Target: a pressure of 23.3 GPa for Re (Pm-3m), within 2.0 GPa. To get there, the volume per atom is changed and each run is calculated in VASP 6.6.1 with RPBE. Runs can be done only at 16.007, 17.399, 18.095, 18.791 and 19.487 Å³.

Starting at 17.399 Å³, the calculation gives -2.1 GPa. A smaller volume means a higher pressure. With the value too low, that points to 16.007 Å³ as the next setting. Result: 23.0 GPa. This meets the target of 23.3 GPa. Search ends.